Among 12 crystals of space group P2/m, we seek a crystal whose density of states near the Fermi level equals 0.45 states/eV per atom to within 0.02 states/eV per atom. Candidates are calculated one after the other with r2SCAN, using VASP. The following table lists the candidates together with the mean atomic mass of each, already known.

| candidate | mean atomic mass (u) |
|---|---|
| AlAg | 67 |
| HfNb2VN4 | 59 |
| Al3Co2Ag | 51 |
| Al6Cu2Ir | 53 |
| HfWTe2Se2 | 129 |
| TaNbW2 | 160 |
| Co4NiCu2Pt | 77 |
| HfTaNb2N4 | 75 |
| Si3Pb | 73 |
| VPdTe2S2 | 79 |
| CrNiPdPt | 103 |
| CaAl2C2 | 24 |

In earlier results for crystals of space group P2/m, the mean atomic mass and the density of states near the Fermi level mostly rise together, a higher mean atomic mass corresponding to a higher density of states near the Fermi level. This trend directs the search.

The search begins with VPdTe2S2. Its density of states near the Fermi level is 0.60 states/eV per atom. Too high a result calls for a lower mean atomic mass. The candidate HfNb2VN4, at 59 u, gives 0.57 states/eV per atom. Since the value is too high, the search moves to a lower mean atomic mass and takes Al3Co2Ag (51 u), which yields 0.51 states/eV per atom. This is too high, so a crystal with a lower mean atomic mass is taken next: CaAl2C2, with a mean atomic mass of 24 u. It gives 0.26 states/eV per atom. The four runs made did not yield the wanted crystal. Its mean atomic mass is expected to lie between 24 u and 51 u, an estimate based on the results so far and on the rule that directed the search. Every untried candidate lies outside this interval. The closest value obtained was 0.51 states/eV per atom, for Al3Co2Ag.